The task: find one of 11 films with (010) faces whose ionisation energy is 5.94 eV, within 0.08 eV. We calculate candidates one by one with PBE in Quantum ESPRESSO.

For each candidate, earlier calculations provide the band gap. We list these values below.

| candidate | crystal structure | film | band gap (eV) |
|---|---|---|---|
| Zn4CdTeS4(010) | R3m | 4.0 Å | 2.49 |
| SiGe(010) | Pmm2 | 21.8 Å, H-capped | 0.77 |
| Cd5Te3Se2(010) | Cm | 4.6 Å | 1.90 |
| Sc2BiN3(010) | Immm | 7.2 Å | 0.49 |
| Au2O3(010) | Fdd2 | 9.7 Å | 0.21 |
| Ga3AlN4(010) | Cm | 4.8 Å | 1.39 |
| AlGaSbAs(010) | Cm | 4.2 Å | 1.65 |
| Al3Ga3Bi2SbAs3(010) | Cm | 12.8 Å | 0.54 |
| Sc2Se3(010) | Pnma | 7.6 Å | 1.55 |
| MgHf2O5(010) | Cmcm | 10.4 Å | 3.60 |
| GaIn3Sb4(010) | Cm | 9.2 Å | 0.66 |

For films with (010) faces, earlier results link the two properties: when the band gap is larger, the ionisation energy is mostly higher. We choose candidates with this in mind.

The search begins with AlGaSbAs(010), at an ionisation energy of 5.35 eV.

Below the target. Next comes Zn4CdTeS4(010), with a larger band gap of 2.49 eV. It gives 5.90 eV.

This crystal fits the target of 5.94 eV. We end the search here.